## Identifying which of the crystals that contain gallium meets a set volume per atom

Calculations with LDA in GPAW were run on one candidate at a time to find which of 10 crystals that contain gallium had a volume per atom of 15.1 Å³, within 0.5 Å³.

The candidates and their known mean atomic mass were as follows.

```json
[
  {"candidate": "Al2Ga2AsP3 (Pm)", "mean atomic mass (u)": 45.2},
  {"candidate": "Li2GaRh (F-43m)", "mean atomic mass (u)": 46.6},
  {"candidate": "Ga2SbAs (P3m1)", "mean atomic mass (u)": 84.0},
  {"candidate": "Al2GaInN4 (Pm)", "mean atomic mass (u)": 36.8},
  {"candidate": "CaGa5 (P-6m2)", "mean atomic mass (u)": 64.8},
  {"candidate": "Ga4GeSb2Se (I-42m)", "mean atomic mass (u)": 84.3},
  {"candidate": "TaGaPt2 (Heusler)", "mean atomic mass (u)": 160.2},
  {"candidate": "TiGaNi (P-62m)", "mean atomic mass (u)": 58.8},
  {"candidate": "AlGaPN (P3m1)", "mean atomic mass (u)": 35.4},
  {"candidate": "ScGa2In3N6 (C2/m)", "mean atomic mass (u)": 51.1}
]
```

In earlier results for crystals that contain gallium, a larger volume per atom was mostly found where the mean atomic mass was higher. This trend guided the search.

For the first candidate, Ga2SbAs, the calculated volume per atom was 24.9 Å³.

The result was above the target, so the next candidate had a lower mean atomic mass. This was AlGaPN (35.4 u), which gave 15.2 Å³.

This crystal was accepted as the one sought, which ended the search.